The aim of this part of the work was to locate the share of Br replaced by I for which the formation energy of CdSnBr4 (C2/m) equals -0.87 eV/atom within a tolerance of 0.01 eV/atom. The calculations were carried out with rev-vdW-DF2 in Quantum ESPRESSO. Since runs are possible only at 0, 25, 50, 75 and 100 %, the answer is restricted to these values.

Starting at 50 %, we obtain -0.92 eV/atom. With the value below the target and only one run available, we probed the dependence with a calculation at 0 %, which gives -1.03 eV/atom. Drawing a straight line through the last two points suggests that the target is reached at roughly 73 %. At the nearest available setting, 75 %, the calculation yields -0.87 eV/atom. The result is thus within the tolerance, and the search concluded after three runs in total.